## Matching a required density of states near the Fermi level among crystals that contain tin

Among 10 crystals that contain tin, one with a density of states near the Fermi level of 0.270 states/eV per atom, within 0.020 states/eV per atom, is sought. Calculations use rev-vdW-DF2 in CP2K 2026.2, one candidate per run. All structures had been relaxed with r2SCAN+rVV10 before these calculations. Known mean atomic mass for all candidates is listed below.

```
candidate          mean atomic mass (u)
Si2SnC3 (P3m1)                       35
WSnSe2S2 (P3m1)                      87
WSnTe4 (P3m1)                       135
HfSnTe2Se2 (P3m1)                   118
WSnSe4 (P3m1)                       103
MoSnTe4 (P3m1)                      121
SnTeSe (P6_3mc)                     108
ReSnTe4 (P3m1)                      136
Sn2TeSe3 (P3m1)                     100
Si4Ge2SnC3 (Imm2)                    41
```

Earlier results for crystals that contain tin mostly pair a higher mean atomic mass with a higher density of states near the Fermi level. The next candidate is chosen on that basis. Candidate one, SnTeSe, yields 0.582 states/eV per atom. To bring the value down, Si4Ge2SnC3 (mean atomic mass 41 u, so lower) is tried: 0.158 states/eV per atom. To raise the value, Sn2TeSe3 (mean atomic mass 100 u, so higher) is tried: 0.506 states/eV per atom. WSnSe2S2 follows, chosen for its lower mean atomic mass of 87 u. Result: 0.257 states/eV per atom. The target is met within the tolerance, and this crystal ends the search.